To find which of 11 crystals with the zinc-blende structure has a band gap within 0.07 eV of 0.73 eV, I calculated the candidates in turn with revPBE, using GPAW.

From earlier calculations, the volume per atom of each candidate is already known:

| candidate | volume per atom (Å³) |
|---|---|
| GeSn | 30.57 |
| TaGe | 25.54 |
| SiGe | 22.44 |
| AlP | 21.24 |
| HfC | 16.38 |
| AlN | 10.89 |
| InP | 26.89 |
| InAs | 30.16 |
| GaP | 21.68 |
| GaSb | 30.65 |
| CdS | 26.63 |

The choice was guided by earlier results on crystals with the zinc-blende structure: those with a larger volume per atom mostly have a smaller band gap.

The first crystal I calculated was AlP, which gave 1.72 eV. Too high. Next I took InP, whose volume per atom is larger (26.89 Å³), and got 0.45 eV. The last two points, on a straight line, suggest a volume per atom of about 25.64 Å³. Among those left, TaGe is nearest with 25.54 Å³. It came out at 0.00 eV. With TaGe I ended up further from the target, which the rule of thumb didn't predict. Other factors besides volume per atom must matter. I kept going. As the last result was too low, the search moved to a smaller volume per atom and took GaP (21.68 Å³), giving 1.41 eV. From a linear estimate based on the last two results, the target should be near a volume per atom of 23.54 Å³. The closest remaining candidate is SiGe, at 22.44 Å³, which gave 0.69 eV. So this is the crystal I was looking for, and I stopped after five runs.